This section finds the share of Cd replaced by Ba at which CdO (rock salt) has a lattice parameter a of 5.497 Å, within 0.040 Å. The runs use PBEsol in VASP. The available runs are limited to 0, 25, 50, 75 and 100 %.

The first setting is 25 %. It gives 4.939 Å. The value is too low. The direction is not yet known. A second run at 75 % gives 5.336 Å. A straight line through the last two points crosses the target at about 95 %. The run at 100 %, the nearest setting, gives 5.489 Å. This is within the tolerance. The search ends here.